Searching films that contain tungsten for a target density of states near the Fermi level

Among 13 films that contain tungsten, we are looking for a density of states near the Fermi level of 0.719 states/eV per atom, within 0.030 states/eV per atom, calculating one candidate after another with r2SCAN in the unnamed plane-wave code. The table below collects the mean nearest-neighbour distance of each candidate, taken from earlier calculations.

```
candidate,crystal structure,film,mean nearest-neighbour distance (Å)
NbW2Mo3(100),C2/m,19.0 Å,2.693
TiWO4(100),Pmma,7.9 Å,1.865
W2MoSi4Ge2(100),Fmm2,6.9 Å,2.541
NiW(110),P4/mmm,7.5 Å,2.524
Ti5WC6(100),C2/m,19.2 Å,2.127
Ti5Ru4W(101),P4/mmm,9.0 Å,2.548
Nb5W2(100),I4/mmm,4.8 Å,2.644
Ir3W(10-11),P6_3/mmc,16.1 Å,2.658
NbWO4(100),Cmmm,14.0 Å,1.964
NbW8(100),I4/mmm,4.8 Å,2.625
NbWCN(11-20),P3m1,8.7 Å,2.120
Ta10CuRuW8(110),–,"9 Å, Cu at the surface",2.704
WP2(100),C2/m,11.1 Å,2.411
```

Among films that contain tungsten, a larger mean nearest-neighbour distance has mostly gone with a higher density of states near the Fermi level in earlier results, so that is our guide here.

Starting with Ti5Ru4W(101), we get a density of states near the Fermi level of 0.575 states/eV per atom. The value is too low, so we went for NbW2Mo3(100), which has a larger mean nearest-neighbour distance of 2.693 Å. It gives 0.584 states/eV per atom. The result is below the target, so the next pick has a larger mean nearest-neighbour distance. That is Ta10CuRuW8(110), with 2.704 Å, and it gives 0.731 states/eV per atom. This crystal meets the target of 0.719 states/eV per atom, which completes the search.